# Biaxial strain in the (010) plane as a control of the volume per atom in Hf3NiSi4 (Pm)

At which biaxial strain in the (010) plane does the volume per atom of Hf3NiSi4 (Pm) come to 16.16 Å³, within 0.02 Å³? We answer this with PBEsol calculations in VASP. Calculations are available only at 0, +0.75, +1.5 and +2.25 %.

We begin at 0 %, which gives 15.78 Å³. The value so far is too low. Since stretching a crystal usually gives it more volume, the next run used +0.75 %, which gave 15.91 Å³. Drawing a straight line through the last two results gives about +2.19 % for the target. At +2.25 %, the nearest setting available, the result is 16.15 Å³. The target of 16.16 Å³ is thus met within the tolerance, and the search stops here.